This search goes through 13 crystals of three elements for a band gap of 1.3 eV, within 0.2 eV. mBJ calculations in VASP 6.6.1 treat one candidate at a time. The crystal structures were relaxed beforehand with PBEsol. Candidates with their known mean atomic mass:

| candidate | structure | mean atomic mass (u) |
|---|---|---|
| GeSnS4 | I-4 | 53.3 |
| Zn4CdSe5 | I-4m2 | 76.9 |
| SnSiO4 | I-4m2 | 35.1 |
| SrHfO3 | I4/mcm | 62.8 |
| AlIn2As3 | Cm | 80.2 |
| Na2CO3 | C2/m | 17.7 |
| MgCdS2 | Cm | 50.2 |
| Cs3LiGe4 | Pnma | 87.0 |
| KTcO4 | I4_1/a | 33.3 |
| Sc3InN4 | R-3m | 38.2 |
| ScGaN2 | Pna2_1 | 35.7 |
| LuYO3 | R3c | 62.4 |
| Mg6ZnSe7 | R-3m | 54.6 |

In earlier results for crystals of three elements, mean atomic mass and band gap mostly move in opposite directions. A candidate with a higher mean atomic mass is therefore expected to have a smaller band gap. First: LuYO3. Result: 6.6 eV. Since the value is too high, Cs3LiGe4 is tried next for its higher mean atomic mass of 87.0 u. It gives 1.4 eV. After two runs, Cs3LiGe4 reaches the target with 1.4 eV.